Finding the share of Nb replaced by Ba that gives Nb (bcc) a chosen density of states near the Fermi level

The share of Nb replaced by Ba is varied until the density of states near the Fermi level of Nb (bcc) comes to 1.411 states/eV per atom, within 0.010 states/eV per atom. The runs use r2SCAN+SOC in the unnamed code. The available settings are 0, 3.12, 6.25 and 12.5 %, and no others can be run.

The first setting is 12.5 %, and it gives 1.183 states/eV per atom.

The first result, from a setting at the edge of the range, falls short of the target. What is left lies on one side of that setting. The run with 6.25 % follows, and its result is 1.256 states/eV per atom.

The target is still ahead in the same direction. The next run is at 0 %. It gives 1.411 states/eV per atom.

That meets the target within the tolerance, so the search finishes with three runs.